### Log: volume per atom of SnBi (rock salt) as a function of strain along [110] under uniaxial stress

Using PBE in Quantum ESPRESSO, I vary the strain along [110] under uniaxial stress until the volume per atom of SnBi (rock salt) is 32.438 Å³ to within 0.008 Å³. For this, I am restricted to runs at -1, 0, +1 and +2 %.

Starting at 0 %, I get 32.317 Å³. So far the result is too low. I know that stretching a crystal usually gives it more volume, so the next setting to try was +1 %. It gave 32.362 Å³. The linear estimate from the last two runs is about +2.7 %. I used +2 %, the closest setting, and got 32.435 Å³. Close enough to 32.438 Å³. Search done.